**Biaxial strain in the (001) plane needed for a chosen volume per atom in BAs (zinc blende)**

The aim here is to find the biaxial strain in the (001) plane at which BAs (zinc blende) has a volume per atom of 13.88 Å³, give or take 0.02 Å³. Each run uses PBEsol in ABINIT. For this, the options are 0, +0.75, +1.5 and +2.25 %, with nothing outside that list.

We start at 0 %, which gives 13.57 Å³. The value so far is too low. Since stretching a crystal usually gives it more volume, the next run uses +0.75 %, which gives 13.72 Å³. The last two runs, joined by a straight line, suggest about +1.55 %. At +1.5 %, the nearest setting on offer, the result is 13.87 Å³. Close enough to 13.88 Å³, so no further runs are needed.